Finding the strain along [0001] under uniaxial stress that gives GaAs (wurtzite) a specified density

The task is to find the strain along [0001] under uniaxial stress at which the density of GaAs (wurtzite) reaches 4.877 g/cm³, within 0.006 g/cm³. This is answered by calculations with GFN1-xTB in tblite 0.8.0. Runs are possible at 0, +1.2, +2.4 and +3.6 %, and at no intermediate or other setting.

The search begins at 0 %, where the result is 4.988 g/cm³.

With the value too high, the choice of the next setting follows from physics: stretching a crystal usually lowers its density. The run at +2.4 % gives 4.914 g/cm³.

A straight line through the last two runs reaches the target at about +3.6 %. The nearest available setting is +3.6 %, which gives 4.877 g/cm³.

This lies within the tolerance of the target value, and no further runs are needed.